I look among 10 bismuth-doped crystals that contain oxygen for one with a change in volume per atom of 1.68 %, to within 0.10 %. Each candidate is calculated in turn with SevenNet-0 in SevenNet 0.13.0.

Earlier calculations give the following distance to the site's neighbours for the candidates:

```
candidate   crystal structure                      defect  mean distance to neighbours (Å)
HfSiGeSnO8               Imm2  Bi-doped, cell of 48 atoms                             2.23
Ag2PdO2                  Immm  Bi-doped, cell of 35 atoms                             2.37
In2Ge2O7                 C2/m  Bi-doped, cell of 33 atoms                             2.11
HfTiO4                  I-4m2  Bi-doped, cell of 30 atoms                             2.24
Ba2TiRuO6              P4/mmm  Bi-doped, cell of 40 atoms                             2.24
ZrHfO4                  P-4m2  Bi-doped, cell of 24 atoms                             2.27
GeSnO4                P-42_1m  Bi-doped, cell of 24 atoms                             2.20
MgCdSn2O6                  R3  Bi-doped, cell of 40 atoms                             2.28
ZrHf2TiO8                 I-4  Bi-doped, cell of 24 atoms                             2.36
SrNb2PbO6              P4/mmm  Bi-doped, cell of 40 atoms                             3.05
```

Among bismuth-doped crystals that contain oxygen, a larger distance to the site's neighbours has mostly gone with a smaller change in volume per atom in earlier results, so I let the distance to the site's neighbours guide my choice. For Bi-doped GeSnO4, the first candidate, the change in volume per atom is 3.58 %. Too high. I switch to a larger distance to the site's neighbours, choosing Bi-doped Ag2PdO2 at 2.37 Å: 2.78 %. That is above the target. I move to a larger distance to the site's neighbours and take Bi-doped SrNb2PbO6 (3.05 Å), which gives -0.21 %. No match found. I made three runs in total. The data so far and the search rule suggest the crystal should have a distance to the site's neighbours from 2.37 Å to 3.05 Å, but every candidate left untried falls outside that range. The closest was Bi-doped Ag2PdO2 (2.78 %).